**Finding the biaxial strain in its plane that gives Bi2TeSe2 (single layer) a specified electron affinity**

At which biaxial strain in its plane does the electron affinity of Bi2TeSe2 (single layer) come to 4.48 eV, within 0.02 eV? Calculations with HSE06@PBE, carried out in GPAW, are used to answer this. The structures entering these calculations were taken from an earlier relaxation with PBE. Calculations can be carried out only at the following settings: -1.5, -0.75, 0, +0.75 and +1.5 %.

At 0 %, the first calculation yields 4.67 eV. This value is too high. Since a single run does not show in which direction to move, a second run is made at +1.5 %. It gives 4.86 eV.

Drawing a straight line through the last two points puts the target near −1.50 %. The next run is therefore made at −1.5 %, the nearest available setting, and gives 4.48 eV. The result agrees with the target of 4.48 eV within the tolerance, so the search is complete after three runs.